The question is which pressure brings the volume per atom of GeSnTeSe (Pm) to 25.7 Å³, within 0.1 Å³. It is answered with LDA in SIESTA. Values are available at 0, 0.5, 1 and 1.5 GPa. Other settings have no entries.

At 0 GPa, the first run gives 26.3 Å³. The value so far is too high. Since pressure lowers the volume per atom, the next run uses 0.5 GPa. It gives 26.0 Å³. A linear estimate from the last two runs gives about 1.00 GPa. We run at the nearest setting, 1 GPa, and get 25.7 Å³. The target is met within the tolerance. The search ends after three runs.

The table below lists all runs described above, in the order they were made.

| pressure (GPa) | volume per atom (Å³) |
|---|---|
| 0 | 26.3 |
| 0.5 | 26.0 |
| 1 | 25.7 |